We look for the biaxial strain in its plane that brings the ionisation energy of Al2SeS (single layer) to 6.43 eV within 0.02 eV, calculating with HSE06 in VASP. All calculations start from structures that were relaxed earlier with PBEsol. Calculations are available only at the following settings: 0, +1.5, +3 and +6 %.

At +6 %, the starting point, the calculation gives 6.28 eV.
At the outer end of the range, the first run fell short of the target. This leaves one direction open, and the protocol continues with +3 %. The value obtained there is 6.43 eV.
The result lies close enough to the target of 6.43 eV, and the search stops after two runs.